### Bulk modulus among crystals of space group Cmmm that contain oxygen

Among 13 crystals of space group Cmmm that contain oxygen, one is sought whose bulk modulus equals 295.16 GPa, to within 3.00 GPa. Candidates are calculated one after another with r2SCAN, using VASP 6.6.1. Previous calculations have established the mean nearest-neighbour distance of each candidate, and these values are summarized in the table.

| candidate | mean nearest-neighbour distance (Å) |
|---|---|
| Si2SnPbO8 | 1.8426 |
| HfSnO4 | 2.0685 |
| Si3GeO8 | 1.7774 |
| KTaO3 | 2.1371 |
| TiSi3O8 | 1.7900 |
| TiSiO4 | 1.8216 |
| HfSi2SnO8 | 1.8375 |
| RuWO4 | 1.9594 |
| ScNbO4 | 1.9973 |
| GeSn3O8 | 1.9693 |
| LuWO4 | 1.9965 |
| GeSnO4 | 1.9265 |
| SnSiO4 | 1.8332 |

The choice of candidates rests on earlier findings for crystals of space group Cmmm that contain oxygen, according to which their mean nearest-neighbour distances and bulk moduli mostly vary in opposite directions.

The first calculation concerns GeSn3O8 and yields a bulk modulus of 226.05 GPa. The value lies below the target. The next candidate is therefore Si3GeO8, with a smaller mean nearest-neighbour distance of 1.7774 Å, and its calculation yields 296.12 GPa. Accordingly, this is the crystal sought, and no further candidates need to be examined.